Calculations at the PET-OMAD-S level in UPET are used here to find at which pressure the elastic constant C44 of NbB2 (P6/mmm) equals 222.64 GPa, within 1.00 GPa. Runs are possible only at the following settings: 0, 2, 4, 6 and 8 GPa.

At 6 GPa, the first result is 236.69 GPa. That is too high, and one run does not show which way to go, so a second run follows at 8 GPa. It gives 243.05 GPa.

Using a straight line through the two latest results gives about 1.6 GPa, and the run at 2 GPa, the nearest setting, gives 224.46 GPa. Not far enough yet. Continuing in the same direction to 0 GPa gives 219.67 GPa. The search ends without a setting that meets the tolerance. Results for the neighbouring settings 0 GPa and 2 GPa bracket 222.64 GPa, yet both miss it. Closest is 2 GPa, with 224.46 GPa, and linear interpolation places the target near 1.2 GPa.